For WC (WC type), the pressure is varied until the minimum optical phonon frequency equals 565.6 cm⁻¹ within 1.0 cm⁻¹. Each run is a PET-OMat-S calculation in UPET 0.3.1. The accessible settings are limited to 0, 2.5, 5 and 7.5 GPa.

The first run, at 7.5 GPa, gives 591.2 cm⁻¹. First run at an extreme setting: value too high. Remaining settings are all on one side. Next run: 5 GPa, result 582.9 cm⁻¹. A straight line through the last two runs reaches the target at about -0.2 GPa. The nearest available setting is 0 GPa, which gives 565.9 cm⁻¹. This is within tolerance of the target, and the search ends.